# Dependence of the minimum direct gap of TiO2 (I4_1/amd) on thickness of a film with (001) faces

Sought: the thickness of a film with (001) faces that gives TiO2 (I4_1/amd) a minimum direct gap of 1.680 eV ± 0.007 eV. Method: PBE. Program: GPAW with local orbitals. Calculations are available only at 4.9, 7.3, 9.7 and 12.1 Å.

The search begins at 9.7 Å with a result of 1.694 eV. This is too high. The direction of the dependence is not yet known, so a second run is made at 12.1 Å. It gives 1.677 eV. The deviation from the target 1.680 eV is within the tolerance, so the search stops here.